Among 9 crystals of two elements, a crystal with a shear modulus of 46.18 GPa, within 4.00 GPa, was sought. Candidates were calculated one after another using PBE in the unnamed code.

The following values of volume per atom, one per candidate, came from earlier calculations.

```
candidate   structure  volume per atom (Å³)
NbZn3      Cu3Au type                15.264
Al9Ru2         P2_1/c                16.501
TaRh3      Cu3Au type                14.736
Ge7Sn           P-43m                25.428
MnCo        CsCl type                11.612
HgTe           P3_221                33.746
EuO         rock salt                16.207
GaN          P6_3/mmc                11.688
NbRh3      Cu3Au type                14.733
```

Candidates were picked using a trend seen in earlier results for crystals of two elements, where those with a larger volume per atom mostly showed a lower shear modulus.

Starting with GaN, the result was 80.45 GPa. Being too high, the value called for a crystal with a larger volume per atom. Al9Ru2, at 16.501 Å³, was chosen and gave 47.86 GPa. This crystal met the tolerance, and the search ended with it. In total, two runs were made.